### Finding the biaxial strain in its plane at which Tl4O3 (single layer) reaches a target electron affinity

The aim of this numerical experiment is to find the biaxial strain in its plane at which the electron affinity of Tl4O3 (single layer) reaches 3.646 eV, within 0.006 eV, using PBEsol calculations in Quantum ESPRESSO 7.5. The setup permits computations at -2, -1, 0, +1 and +2 %, and no further settings are included in the series.

At 0 %, the starting point of the search, the result is 3.619 eV.

Since the value is too low and a single point cannot indicate which way to proceed, a second run at +1 % follows. It gives 3.648 eV. With this value inside the tolerance, the search is complete after two runs.